Task: find the biaxial strain in the (001) plane at which the density of Al3In2CuO8 (Cm) reaches 5.225 g/cm³, within 0.008 g/cm³. We answer this with PBE calculations in the unnamed code. Pick the setting from this list: -1.6, -0.8, 0, +0.8 and +1.6 %. Other values cannot be run.

The first run is at +0.8 %. It gives 5.181 g/cm³.

The value so far is too low. Since stretching a crystal usually lowers its density, we move to 0 %. It gives 5.220 g/cm³.

That meets the target of 5.225 g/cm³. No more runs are needed.